Among 9 barium-doped crystals, one is sought whose change in volume per atom equals −2.6 % within 0.1 %. The candidates are calculated one after the other with r2SCAN in GPAW. Earlier calculations provide the distance to the site's neighbours for every candidate, as shown below.

```
candidate  crystal structure                      defect  mean distance to neighbours (Å)
K4HgP2                  R-3m  Ba-doped, cell of 28 atoms                           3.6754
SrB6                   Pm-3m  Ba-doped, cell of 56 atoms                           3.1022
CsRbH2                P4/mmm  Ba-doped, cell of 32 atoms                           2.9223
RbCdF3      cubic perovskite  Ba-doped, cell of 40 atoms                           2.9324
CsCl               rock salt  Ba-doped, cell of 32 atoms                           3.1494
KMgP                  P4/nmm  Ba-doped, cell of 24 atoms                           3.5812
CsCd4As3              P4/mmm  Ba-doped, cell of 32 atoms                           4.1185
SrSiO3      cubic perovskite  Ba-doped, cell of 40 atoms                           2.6537
SrCd2As2               P-3m1  Ba-doped, cell of 30 atoms                           3.2667
```

The choice is guided by earlier results for barium-doped crystals: where the distance to the site's neighbours is larger, the change in volume per atom mostly takes a smaller value.

The first crystal calculated is Ba-doped KMgP, with a result of 0.6 %.

The result lies above the target. The next choice is therefore Ba-doped CsCd4As3, whose distance to the site's neighbours of 4.1185 Å is larger. Its result is −2.6 %.

As this agrees with the target value of −2.6 % within the tolerance, this crystal is the one sought.